Using MACE-MPA-0 in MACE 0.3.16, we go through 12 crystals that contain holmium one at a time, looking for a volume per atom of 12.0 Å³ within 0.4 Å³.

Each candidate's mean atomic mass is known in advance, and the table lists it.

```
candidate      structure  mean atomic mass (u)
HoB2              P6/mmm                    62
HoFe2Sn2          I4/mmm                   103
HoN            rock salt                    89
HoAs           rock salt                   120
HoNiSb      half-Heusler                   115
HoOs2Sn2          I4/mmm                   157
Ho2SO2             P-3m1                    79
HoGa3Cd2Co         P-4m2                    94
HoOs2Ge2          I4/mmm                   138
HoAuSn      half-Heusler                   160
HoScSb2             R-3m                   113
HoIr2Sn2          I4/mmm                   157
```

We can use a trend from earlier results. For crystals that contain holmium, the volume per atom is mostly larger where the mean atomic mass is higher.

The first candidate, HoScSb2, comes out at 27.4 Å³. The value is too high. Going to a lower mean atomic mass, the next candidate is HoB2 at 62 u, giving 11.7 Å³. That is within the tolerance, so the search is over.